**Search over share of Si replaced by Ge for the lattice parameter a of MoSi2 (P6_222)**

Target: lattice parameter a of 4.8107 Å for MoSi2 (P6_222), within 0.0100 Å. Setting to vary: share of Si replaced by Ge. Calculations with r2SCAN in VASP 6.6.1. Settings are limited to 0, 33.3, 50, 83.3 and 100 %. Other values cannot be run.

Started at 83.3 %. Result: 4.7695 Å. Under the target. A second setting is needed, 100 %. Result is 4.8074 Å. This is within the tolerance of the target. The search ends.